Searching films with (010) faces for a target ionisation energy

Our task is to find, among 12 films with (010) faces, a crystal with an ionisation energy of 5.6 eV, within 0.1 eV. Each candidate is calculated in turn with HSE06, using VASP 6.6.1. Before these calculations were made, the crystal structures had been relaxed with a different method, r2SCAN. Each candidate's band gap is already available from earlier calculations, and the table below sets these values out.

```
candidate,crystal structure,film,band gap (eV)
AlBN2(010),Pmc2_1,20.1 Å,3.31
TaVO5(010),P2_1/m,7.4 Å,3.10
In5AsP3N(010),Imm2,8.2 Å,0.98
Zn5Te4Se(010),Cm,6.4 Å,2.44
ZnCd2Hg3Te3S3(010),Cm,6.5 Å,1.80
Zn2CdHg3Te6(010),Cm,13.4 Å,1.62
In3Sb2As(010),Imm2,6.8 Å,0.94
ZnCu2GeSe2S2(010),Pmn2_1,13.2 Å,1.78
NbAlO4(010),Pbcn,11.3 Å,4.26
Si2Ge3Sn(010),Imm2,"18.2 Å, H-capped",1.07
LuScAlN3(010),Imm2,9.0 Å,1.82
Sc2GeTe3Se(010),Imm2,5.8 Å,1.15
```

Earlier results for films with (010) faces show that those with a larger band gap mostly have a higher ionisation energy, and this guides our choice among the candidates.

Beginning with AlBN2(010), we find an ionisation energy of 6.0 eV. As the last result is too high, we pick TaVO5(010), whose band gap of 3.10 eV is smaller, and find 7.7 eV. The rule of thumb fails for TaVO5(010), whose result lies further from the target, and this reminds us that the band gap is not the only influence. We carry on with the search. Since the result is too high, Sc2GeTe3Se(010) comes next. Its band gap of 1.15 eV is smaller. The calculation gives 5.0 eV. The straight line through the two most recent results reaches the target at a band gap of about 1.58 eV. Choosing the nearest remaining crystal, Zn2CdHg3Te6(010) with 1.62 eV, we find 5.6 eV. That falls within the tolerance, so the search ends here with this crystal after four runs.